## Finding the share of Li replaced by Na at which Li4VInO6 (Cm) reaches a target lattice parameter a

Target: a lattice parameter a of 6.14 Å for Li4VInO6 (Cm), within 0.04 Å. Setting to vary: share of Li replaced by Na. Each value is calculated with PBEsol in VASP. The setting is limited to a fixed set. It can take 0, 25, 50, 75 and 100 %, and nothing in between.

The first run is at 100 %. It gives 6.41 Å. The first run used the setting at one end of the range, and its value came out too high. Only settings on one side remain, so 50 % is next. It gives 6.13 Å. The result lies within the tolerance, so the search is over. An exact value of 6.14 Å would need about 51.8 %, by interpolation between the runs.